The task is to find which of 10 crystals of space group Imm2 has a mean nearest-neighbour distance of 2.68 Å, to within 0.01 Å. We work through the candidates one by one. The calculations use LDA in SIESTA. The following table lists the mean atomic mass of the candidates, which is already known.

```
candidate	mean atomic mass (u)
Li2GeTe3	78.2
B4AsPN2	22.1
Hg5TeSe2S2	135.3
AlGaInSb3	96.1
Al4GaP5	33.3
Cd5TeSe2S2	91.2
Ge9Pb	86.1
CoNi3RuSi10	41.1
WMo3S8	60.7
Zn5TeSe2S2	67.7
```

For crystals of space group Imm2, earlier results show that the mean atomic mass and the mean nearest-neighbour distance mostly rise together. So a higher mean atomic mass points to a larger mean nearest-neighbour distance. I chose candidates with this in mind.

The search begins with CoNi3RuSi10. Its mean nearest-neighbour distance is 2.31 Å. Since the result is too low, we look for a higher mean atomic mass. Ge9Pb has 86.1 u. Its result is 2.48 Å. The result is below the target. The next candidate should have a higher mean atomic mass. We choose AlGaInSb3, at 96.1 u. It gives 2.68 Å. This result is within the tolerance, so the search is over. This is the crystal we wanted.